### Search among films that contain aluminium for a specified electron affinity

Among 11 films that contain aluminium, the one with an electron affinity of 3.265 eV, within 0.090 eV, was sought. The electron affinity was calculated for one candidate at a time with LDA in CP2K 2026.2. The structures used had been relaxed beforehand with PBEsol.

Values of the band gap, obtained in earlier calculations, are available for all candidates and are listed below.

```
candidate         crystal structure                     film  band gap (eV)
Al4C3(11-20)                   R-3m                    6.7 Å          1.407
Sc3AlN4(010)                   C2/m                    4.6 Å          0.296
Al7Sb2As5(110)                    –  14 Å, Sb at the surface          0.335
Y2ScAlO6(11-20)               P-6m2                    7.0 Å          3.146
Al2GaAs3(100)                 I-4m2                    8.0 Å          1.056
Sc2Al2InN5(100)                C2/m                   13.2 Å          0.341
Al4GaP5(100)                   Imm2                    7.7 Å          1.325
Al2CS(11-20)                    R3m                    3.4 Å          1.893
AlGa3As3P(11-20)                R3m                    6.0 Å          0.210
KAlTe2(101)                  I4/mcm                    5.3 Å          2.117
AlInCu2O4(10-10)              P-3m1                    5.3 Å          0.607
```

For films that contain aluminium, earlier results indicate that the electron affinity is mostly smaller where the band gap is larger. This was taken into account when the candidates were chosen.

For AlGa3As3P(11-20), the first candidate, the calculation gave 5.048 eV. Too high a result led to the choice of a crystal with a larger band gap, namely KAlTe2(101) (2.117 eV), which yielded 2.574 eV. Drawing a straight line through the last two results gives a band gap of about 1.584 eV. Calculation of Al4C3(11-20), the nearest remaining candidate at 1.407 eV, yielded 3.467 eV. A crystal with a larger band gap was needed after this high value, and Al2CS(11-20), at 1.893 eV, was calculated, giving 2.941 eV. The search for a crystal with a target of 3.265 eV ended without success. It was inferred from the results and from the guiding rule that the band gap of such a crystal should lie between 1.407 eV and 1.893 eV. No untried candidate was available in this range, and the closest result recorded was Al4C3(11-20)'s, at 3.467 eV.